Using PET-OMat-S in UPET 0.3.1, we search 13 crystals of space group P2_1/m that contain germanium for one with a transverse speed of sound of 2.84 km/s, allowing a deviation of 0.05 km/s. Candidates are calculated one at a time. The table below collects the volume per atom of the candidates, taken from earlier calculations.

| candidate | volume per atom (Å³) |
|---|---|
| Ir2SiGe | 15.3 |
| NiPdSiGe | 14.4 |
| Pt2SiGe | 16.1 |
| VMoGe4 | 15.8 |
| NiPdGe2 | 15.2 |
| HfNiSiGe | 16.6 |
| Ni2SiGe | 12.9 |
| HfNbSiGe | 17.0 |
| Ru2SiGe | 14.3 |
| NiRuGe2 | 14.5 |
| Pd2SiGe | 15.9 |
| Ni4SiGe3 | 13.3 |
| NaGeI3 | 41.8 |

For crystals of space group P2_1/m that contain germanium, a larger volume per atom has mostly gone together with a lower transverse speed of sound in earlier results, and this helps us decide which candidate to try.

1. The first candidate is NiPdSiGe, with a transverse speed of sound of 2.42 km/s.
2. Too low. The next choice is Ni2SiGe, with a smaller volume per atom of 12.9 Å³, and it yields 2.81 km/s.

That is close enough to 2.84 km/s, and the search among the crystals is complete.